## Which biaxial strain in the (001) plane brings WMo (Cmmm) to the target density?

Using PBE in VASP, we look for the biaxial strain in the (001) plane at which WMo (Cmmm) has a density of 14.71 g/cm³, give or take 0.03 g/cm³. Calculations are only available at the following settings: -3.6, -2.4, -1.2 and 0 %.

Our first run is at 0 % and gives 14.53 g/cm³. So far the result is too low. We know that stretching a crystal usually lowers its density, and that points the search toward −2.4 %. The run with −2.4 % gave 14.92 g/cm³. Following a straight line through the last two runs, the target falls at about −1.1 %. So the next run is at −1.2 %, the nearest available setting, giving 14.72 g/cm³. This is close enough to the target of 14.71 g/cm³, and the search ends after three runs.